The question here is which share of O replaced by Se gives Sr2TiO4 (I4/mmm) a distance to the site's neighbours of 2.5380 Å, within 0.0200 Å. We calculate the distance to the site's neighbours with HSE06, using the unnamed code. The calculations are possible at 0, 2.78, 5 and 12.5 % and at no other setting.

We start at 0 % and obtain 1.9732 Å. I start at one end of the range, and the result falls short. This leaves settings on one side only. With 5 %, the value becomes 2.5823 Å. Since the results at 0 % and 5 % bracket the target, we choose 2.78 %, which lies between them, and obtain 2.5354 Å. The search stops here, with three runs in total, because this value matches 2.5380 Å closely enough. An interpolation between the runs gives about 2.90 % as the setting for exactly 2.5380 Å.